Task: find the biaxial strain in the (001) plane at which the mean nearest-neighbour distance of ZnAu (CsCl type) reaches 2.7139 Å, within 0.0005 Å. Each trial is a PBEsol calculation in SIESTA. You may choose from -0.8, 0, +0.8 and +1.6 %, and no other settings are possible.

The first run, at 0 %, gives 2.7061 Å.

So far the result is too low, and it is known that stretching a crystal usually moves its atoms apart. The search therefore continues with +0.8 % and obtains 2.7090 Å.

A straight line through the last two runs reaches the target at about +2.15 %. The nearest available setting is +1.6 %, which gives 2.7138 Å.

The target of 2.7139 Å is now met within the tolerance, and the search is complete.